**A screen of crystals that contain aluminium by maximum zone-centre phonon frequency without LO shift**

We look for a crystal with a maximum zone-centre phonon frequency without LO shift of 388 cm⁻¹, allowing 20 cm⁻¹, among 11 crystals that contain aluminium. One candidate at a time is calculated with r2SCAN in the unnamed code.

The following table gives the known mean atomic mass of every candidate.

```
candidate   structure  mean atomic mass (u)
AlGaIn2Sb4       P3m1                101.67
Cs2AlAgCl6      Fm-3m                 61.34
AlGaCO            R3m                 31.18
Al3Pt2          P-3m1                 94.22
AlGa2N3          Imm2                 34.74
AlCu2Pt         P-3m1                 87.29
AlAgHg2Se4      I-42m                106.49
VAlFe2        Heusler                 47.40
LaAl3Hg          I4mm                 84.09
BaAl2          P4/nmm                 63.76
YAl4N5           C2/m                 26.69
```

To choose among the candidates, we use what earlier results for crystals that contain aluminium show: a higher mean atomic mass mostly comes with a lower maximum zone-centre phonon frequency without LO shift. The first calculation, for AlGaCO, gives a maximum zone-centre phonon frequency without LO shift of 710 cm⁻¹. Because this is too high, we try LaAl3Hg, which has a higher mean atomic mass (84.09 u), and obtain 343 cm⁻¹. That is too low, so the next candidate has a lower mean atomic mass: BaAl2, with 63.76 u. It gives 292 cm⁻¹. With BaAl2 the value moved away from the target. The mean atomic mass is a useful guide but not a complete one, so we continue. Since the result lies below the target, we turn to a crystal with a lower mean atomic mass. This is Cs2AlAgCl6, at 61.34 u, and it gives 308 cm⁻¹. Since the result lies below the target, we turn to a crystal with a lower mean atomic mass. This is VAlFe2, at 47.40 u, and it gives 394 cm⁻¹. This is close enough to 388 cm⁻¹, so this crystal is the answer to the search.